The search concerned 12 zirconium vacancies. A defect formation energy of 4.97 eV, with a tolerance of 0.50 eV, was to be found, and the candidates were calculated one at a time at the PET-OMat-S level with UPET 0.3.1. For each candidate, the outward shift of the neighbours was determined in earlier calculations. These values are listed in the following table.

```
candidate  crystal structure                                                                               defect  mean outward shift of neighbours (Å)
Zr4CN3                P4/mmm  Zr vacancy (site 2 of 3), +2.4% biaxial strain in the (001) plane, cell of 31 atoms                                 0.090
MgZrInC                P-6m2                                                         Zr vacancy, cell of 31 atoms                                 0.140
Zr3N4                  I-43d                                                         Zr vacancy, cell of 27 atoms                                 0.416
ZrAl2               P6_3/mmc                                                         Zr vacancy, cell of 35 atoms                                 0.008
ZrHf2TiO8              P-42m                                                         Zr vacancy, cell of 47 atoms                                 0.183
Zr2Ta5C7                C2/m                                                         Zr vacancy, cell of 27 atoms                                 0.010
ZrZnNi4                F-43m                                                         Zr vacancy, cell of 23 atoms                                -0.067
ZrTiSi2               Pmc2_1                                                         Zr vacancy, cell of 31 atoms                                -0.117
ZrHfSi2O8                I-4                                                         Zr vacancy, cell of 59 atoms                                 0.201
Zr3Si3N8                  R3                                                         Zr vacancy, cell of 27 atoms                                 0.049
ZrNbCN                   R3m                                                         Zr vacancy, cell of 27 atoms                                 0.059
Zr                       hcp                                                         Zr vacancy, cell of 35 atoms                                 0.003
```

For zirconium vacancies, it was found earlier that the defect formation energy is mostly higher where the outward shift of the neighbours is larger. This trend is used in selecting candidates.

1. The first candidate was the Zr vacancy in ZrNbCN, for which a defect formation energy of 4.17 eV was obtained.
2. The value falls short of the target. Accordingly, the Zr vacancy in MgZrInC, whose outward shift of the neighbours is larger at 0.140 Å, was calculated next and yielded 5.01 eV.

This crystal is therefore the one that was sought, and the search is ended.